## Finding the biaxial strain in its plane that gives Re2WMo2S10 (single layer) a chosen minimum direct gap

The task is to find the biaxial strain in its plane at which Re2WMo2S10 (single layer) has a minimum direct gap of 0.506 eV, to within 0.008 eV. The calculations use AM05 in SIESTA 5.4.2. Before these calculations, the structures were relaxed with a different method, PBE. Only the following settings are available for runs: 0, +1.2, +2.4 and +3.6 %.

At 0 %, the starting point, the result is 0.579 eV.

The result at the extreme setting exceeds the target, which leaves settings on a single side. Of these, +2.4 % is the next to run, and it returns 0.508 eV.

We have reached the target of 0.506 eV within the tolerance, which ends the search.